We searched 13 films with (010) faces for one with an ionisation energy of 5.398 eV, within 0.100 eV, calculating the ionisation energy of each candidate in turn with r2SCAN in GPAW. Before the search began, we collected the band gap of each candidate from earlier calculations, as shown in the table.

| candidate | crystal structure | film | band gap (eV) |
|---|---|---|---|
| AlIn2SbAs2(010) | Imm2 | 4.3 Å | 1.297 |
| In4AsP3(010) | Cm | 10.5 Å | 1.500 |
| ZrSiGe2O8(010) | Cmmm | 9.6 Å | 2.402 |
| GaIn2Sb3(010) | Imm2 | 6.8 Å | 0.234 |
| Al4Sb2AsP(010) | Cm | 10.4 Å | 0.810 |
| SiGe3(010) | Imm2 | 6.5 Å, H-capped | 1.131 |
| Al3As2P(010) | Imm2 | 11.9 Å | 1.471 |
| PbSnS2(010) | Amm2 | 6.2 Å | 0.974 |
| Cd5HgS6(010) | Cm | 6.3 Å | 1.894 |
| HfSnO4(010) | Pnc2 | 7.3 Å | 2.913 |
| GaIn2SbAs2(010) | Imm2 | 12.9 Å | 0.844 |
| Pb4Te2SeS(010) | C2/m | 8.8 Å | 1.358 |
| Na3In2CoO6(010) | C2/m | 4.7 Å | 0.800 |

The choice of the next candidate followed earlier results for films with (010) faces, in which a larger band gap was mostly accompanied by a higher ionisation energy.

First, PbSnS2(010) was calculated, giving an ionisation energy of 4.926 eV. Since the value was too low, the next candidate had a larger band gap. This was AlIn2SbAs2(010), with a band gap of 1.297 eV, and it gave 4.921 eV. Against expectation from the rule of thumb, the value for AlIn2SbAs2(010) moved away from the target, so other factors besides band gap played a part. The search was continued. With the result too low, we chose In4AsP3(010), whose band gap of 1.500 eV was larger. Its calculation gave 5.435 eV. This was the crystal we had been looking for, and the search ended there.